We want to find the pressure at which CoSe (NiAs type) has a mean nearest-neighbour distance of 2.42 Å, to within 0.01 Å. The calculations are done with PBE in GPAW. In this protocol, the allowed settings are fixed to 0, 1.5, 3 and 6 GPa. Intermediate settings cannot be run.

At 0 GPa, the first calculation gives 2.46 Å. Known from physics: pressure usually brings the atoms closer together. With the current value too high, the search moves to 1.5 GPa and obtains 2.45 Å.

Drawing a straight line through the last two results, we expect the target near 6.0 GPa. The closest setting we can use is 6 GPa. It gives 2.42 Å. With 2.42 Å at 6 GPa, the target of 2.42 Å is reached. In total, three runs were needed.